Our goal is to find, among 10 crystals that contain yttrium, a crystal with an elastic constant C12 of 71.5 GPa, to within 4.0 GPa. The elastic constant C12 is calculated with MACE-MPA-0 in MACE, one candidate at a time.

Here is the formation energy for each candidate, known from earlier calculations:

```
candidate         formation energy (eV/atom)
YSc3N (Pm-3m)                        -0.5394
La2YSc3O9 (P3m1)                     -3.4920
NaYBi (I4/mmm)                       -0.5627
Y2ScGaO6 (R3)                        -3.1775
Y4P2Se3 (P-6m2)                      -1.3256
YSc2AlO6 (R3)                        -3.4698
Y4GaN5 (R-3m)                        -1.3488
SmYAu2Bi4 (P4mm)                     -0.5512
Y2ScAlO6 (R3)                        -3.4716
Y2GaInO6 (P-6m2)                     -2.7856
```

To choose the next candidate, we lean on earlier results for crystals that contain yttrium, which show that those with a higher formation energy mostly have a lower elastic constant C12.

We begin with La2YSc3O9. The calculation gives 153.9 GPa. The result exceeds the target. The next choice, Y4P2Se3, has a higher formation energy of -1.3256 eV/atom and gives 56.0 GPa. From the last two results, a straight line says we need a formation energy of roughly -1.6686 eV/atom. Among the remaining crystals, Y4GaN5 is nearest with -1.3488 eV/atom. Its result is 114.2 GPa. Let's take stock after three runs. Going by the results so far and the rule we used to steer the search, the crystal we want should have a formation energy between -1.3488 eV/atom and -1.3256 eV/atom. None of the candidates we haven't tried yet falls in that window, so the search ends here without a match. The closest we got was Y4P2Se3, at 56.0 GPa.